## Which of the crystals of four elements meets the band gap requirement

This memo describes a search among 17 crystals of four elements for a crystal whose band gap is 2.6 eV, within 0.2 eV. Each candidate is calculated in turn with PBE0@PBE in GPAW 26.7.0. The calculations were performed on crystal structures previously relaxed with PBEsol.

The table below lists the mean atomic mass of each candidate, which is already known.

| candidate | mean atomic mass (u) |
|---|---|
| TaNbBi2O8 (Pm) | 68.3 |
| RbSO2F (P2_1/m) | 33.7 |
| BaCaHf2O6 (P4/mmm) | 63.0 |
| MgCdTeS (Pmm2) | 74.1 |
| AlIn4BN6 (P3m1) | 48.4 |
| Zn2Be2Te3S (Cm) | 70.5 |
| Al5GaP3N3 (Cm) | 28.3 |
| Si2GeSn3N8 (Pm) | 42.6 |
| NaTlSb2Se4 (C2/m) | 98.3 |
| AuAsP2O7 (C2) | 40.5 |
| Zn3CdTe2S2 (Amm2) | 78.5 |
| BaAl2SnO6 (I-42m) | 40.6 |
| Ba3ZrPb2O9 (P-3m1) | 70.8 |
| HfSiSn2O8 (Pmmm) | 47.7 |
| MgAl4PbO8 (F-43m) | 33.4 |
| NaTlSb2S4 (C2/m) | 74.9 |
| Y2MgGeO6 (P4/mmm) | 37.1 |

The selection is guided by a trend seen in earlier results for crystals of four elements: a higher mean atomic mass mostly comes with a smaller band gap.

First, TaNbBi2O8 is calculated, giving 4.2 eV. That is too high. A candidate with a higher mean atomic mass is needed, so Zn3CdTe2S2 (78.5 u) comes next and gives 2.1 eV. A linear estimate puts the target at a mean atomic mass of about 76.1 u. Of the remaining crystals, NaTlSb2S4 comes closest with 74.9 u, and its calculation gives 1.3 eV. Contrary to the rule of thumb, NaTlSb2S4 moved the result further from the target. This shows that the mean atomic mass is not all that matters. We continue. Since the value is too low, the next choice is Ba3ZrPb2O9, with a lower mean atomic mass of 70.8 u. The result is 3.0 eV. The result is above the target. We therefore move to a crystal with a higher mean atomic mass, namely MgCdTeS (74.1 u), which gives 2.6 eV. With this result, the search for a crystal near 2.6 eV is complete.